# Screening of crystals that contain mercury for a given effective hole mass

We looked for an effective hole mass of 0.20 mₑ, within 0.02 mₑ, among 13 crystals that contain mercury. One candidate at a time was calculated with PBEsol in VASP. The following table reports, for each candidate, the band gap obtained in earlier calculations.

| candidate | structure | band gap (eV) |
|---|---|---|
| Mg3ZnHg2Se6 | P1 | 0.93 |
| Cd5HgSe3S3 | Cm | 0.42 |
| ZnHgS2 | Pmc2_1 | 0.55 |
| LiHgAs3O6 | R3 | 2.06 |
| Zn3HgTe4 | Cm | 0.57 |
| Hg2IF | I4mm | 1.78 |
| GaIn3Hg2Se8 | C2 | 0.60 |
| Mg2HgTe3 | I-4m2 | 1.02 |
| Mg3HgS4 | P-4m2 | 1.77 |
| MgHg2S3 | I-4m2 | 0.47 |
| AgAuHg2Te2I2 | Pmc2_1 | 0.58 |
| MgHgS2 | R3m | 0.70 |
| Mg2Cd2HgS5 | R3m | 0.87 |

Earlier results for crystals that contain mercury show that those with a larger band gap mostly have a larger effective hole mass. This trend guides the choice of candidates.

The first candidate was Mg2Cd2HgS5, with an effective hole mass of 0.34 mₑ. Since the value was above the target, we chose a crystal with a smaller band gap. The choice was MgHgS2, at 0.70 eV, which gave 0.27 mₑ. From the last two results, a linear estimate puts the target at a band gap of roughly 0.53 eV. Among those left, ZnHgS2 is nearest with 0.55 eV. It yielded 0.21 mₑ. It is therefore the crystal that was looked for. The search required three runs.